Here is how I searched 12 crystals of three elements for a volume per atom of 12.0 Å³, to within 0.6 Å³. Each candidate was calculated separately with SevenNet-0+D3(BJ) in SevenNet 0.13.0.

These are the candidates, each with its known mean atomic mass:

| candidate | structure | mean atomic mass (u) |
|---|---|---|
| SiC2O6 | C222 | 16.5 |
| WTeSe | P6_3mc | 130.1 |
| ScAsO4 | I4_1/amd | 30.6 |
| TiGeO4 | P6_3mc | 30.7 |
| TiPdGe | half-Heusler | 75.6 |
| SnSiO4 | F-43m | 35.1 |
| SrInAs | P3m1 | 92.5 |
| In2AsP | Pmn2_1 | 83.9 |
| ZrHfO4 | I-4m2 | 55.6 |
| ScInN2 | R-3m | 46.9 |
| W2SeS3 | P-3m1 | 90.5 |
| Ga8Se5S3 | P3m1 | 65.6 |

I chose with one rule in mind: for crystals of three elements, earlier results show the mean atomic mass and the volume per atom mostly rise together, so a higher mean atomic mass points to a larger volume per atom. First up was WTeSe, at 22.5 Å³. That was too high. I tried In2AsP next, with a mean atomic mass of 83.9 u, which is lower, and found 26.8 Å³. In2AsP moved the result away from the target despite its mean atomic mass, which shows that mean atomic mass isn't the whole story. The search went on from there. With the result above the target, SiC2O6 is selected next for its lower mean atomic mass of 16.5 u. This yields 10.0 Å³. Joining the last two results with a straight line, I expected the target at a mean atomic mass of roughly 24.5 u. So I took ScAsO4 (30.6 u) and got 11.7 Å³. ScAsO4 meets the target with 11.7 Å³. It took four runs.